Identifying a crystal among crystals that contain aluminium with a required minimum direct gap

This brief records a search among 10 crystals that contain aluminium for a minimum direct gap of 4.6 eV (tolerance 0.2 eV). Each candidate is calculated in turn with VASP 6.6.1 at the HSE06 level. All calculations start from geometries previously relaxed with PBE.

The candidates and their mean atomic mass, which is already known, are given below.

| candidate | mean atomic mass (u) |
|---|---|
| AlAgSe2 (I-42d) | 73.2 |
| La2TaAlO7 (Cmmm) | 54.3 |
| AlNO4 (P3_221) | 17.5 |
| Al3Sb2P (I-4m2) | 59.2 |
| AlGa3InSb5 (R3m) | 96.0 |
| LiAlO2 (P6_3/mmc) | 16.5 |
| ScAlBi2O6 (R3) | 58.6 |
| AlGa2B2P5 (R3m) | 34.3 |
| Sc4AlInN6 (Cmmm) | 33.8 |
| AlGaO3 (R3m) | 28.9 |

For crystals that contain aluminium, previous results indicate that the minimum direct gap is mostly smaller where the mean atomic mass is higher. The choice of candidates is guided accordingly.

The first candidate is Sc4AlInN6, with a minimum direct gap of 1.6 eV. The result is too low, so a crystal with a lower mean atomic mass is taken next: LiAlO2, with a mean atomic mass of 16.5 u. It gives 5.5 eV. The straight line through the two most recent results reaches the target near a mean atomic mass of 20.5 u. AlNO4, with 17.5 u, is the closest candidate left. Its result is 7.5 eV. AlNO4 does not follow the expected trend: its result lies further from the target. This shows that mean atomic mass is not all that counts. The search continues. Being too high, the last result points to a higher mean atomic mass. AlGaO3, with 28.9 u, is calculated next and gives 4.5 eV. This crystal therefore meets the requirement, and the search concludes after four runs.